Selecting films with (100) faces by electron affinity

For 8 films with (100) faces, the question is which one has an electron affinity of 2.411 eV within 0.070 eV. Runs use HSE06@PBE with GPAW, one crystal at a time. The crystal structures were relaxed beforehand with LDA.

The table lists the band gap of every candidate, taken from earlier calculations.

```
candidate      crystal structure                     film  band gap (eV)
LiAgS(100)                  Cmcm                    6.8 Å            3.0
GaTlSe2(100)              I4/mcm                    3.9 Å            1.5
ZnGeN2(100)               Pna2_1                    5.4 Å            2.8
PbClF(100)                P4/nmm                    4.0 Å            4.8
Ag2Se(100)                  Cmcm                    6.8 Å            1.8
HfSnO4(100)                 Cmmm                    6.7 Å            3.5
AlGa3O6(100)                   –  12 Å, Al at the surface            4.6
RbGaClF3(100)                  –   7 Å, Cl at the surface            6.8
```

Among films with (100) faces, a larger band gap has mostly gone with a smaller electron affinity in earlier results. The choice of the next candidate relies on this, within films with (100) faces only.

The first candidate is HfSnO4(100), with an electron affinity of 5.392 eV. Too high: the search moves to a larger band gap, choosing RbGaClF3(100) (6.8 eV). The result is 2.393 eV. The value lies within the tolerance, so this crystal is the answer to the search.